### Finding the biaxial strain in the (100) plane that gives ZrHf3Se2S6 (Cm) a target band gap

At which biaxial strain in the (100) plane does the band gap of ZrHf3Se2S6 (Cm) reach 0.23 eV, within 0.02 eV? We answer this with vdW-DF-C09 calculations in SIESTA. Before these calculations, the structures had been relaxed with PBE+D3(BJ), which is not the method used for the values here. Keep in mind that runs are possible only at -1.2, 0, +1.2 and +2.4 %.

Our first calculation is at 0 %. It gives 0.42 eV. Since the result is too high and one run gives no direction, we add a run at +2.4 %. It gives 0.63 eV. A linear estimate from the last two runs puts the target near −2.2 %. We run at −1.2 %, the closest available setting, and get 0.22 eV. This matches the target of 0.23 eV within the tolerance, so the search stops after three runs.